### Biaxial strain in the (100) plane and the strain normal to the plane of Cd2Hg2Te3S (Pm)

Using Stillinger-Weber in LAMMPS 22 Jul 2025, I searched for the biaxial strain in the (100) plane at which Cd2Hg2Te3S (Pm) has a strain normal to the plane of -2.94 %, within 0.30 %. The answer has to come from runs at -2.4, -1.2, +1.2 and +2.4 %, as I cannot run at any other setting.

My first run was at +1.2 %, and the result is -1.42 %. The current value is too high. From physics, a crystal that is stretched in a plane usually gets thinner across it. The next setting is therefore +2.4 %, and there the value is -2.79 %. This is within the tolerance, so I ended the search here.